**Finding the share of S replaced by Se at which Bi2S3 (R-3m) reaches a target band gap**

At which share of S replaced by Se does the band gap of Bi2S3 (R-3m) come to 0.45 eV, within 0.01 eV? This was determined from PBE+D3(BJ) calculations in GPAW. Only the settings 0, 33.3, 66.7 and 83.3 % are accessible in the present set of runs.

At 66.7 %, the initial calculation yields 0.33 eV.

This is too low. Since one run does not show which direction to take, a second run was made at 83.3 %, giving 0.28 eV.

Linear estimation from the last two results places the target near 27 %, so we ran 33.3 %, which yields 0.46 eV.

This lies within the tolerance, and the search for 0.45 eV ended after three runs.